This section looks at the lattice parameter a of ZrN (rock salt). We look for the share of N replaced by C where it equals 4.579 Å, within 0.006 Å. All runs use PBEsol in VASP 6.6.1. Only the following settings are possible for the runs: 0, 25, 50, 75 and 100 %.

The first result, at 75 %, is 4.643 Å.

This is too high. One run does not show which way to go. So we make a second run at 25 %. It gives 4.583 Å.

This is within the tolerance, and the search is finished.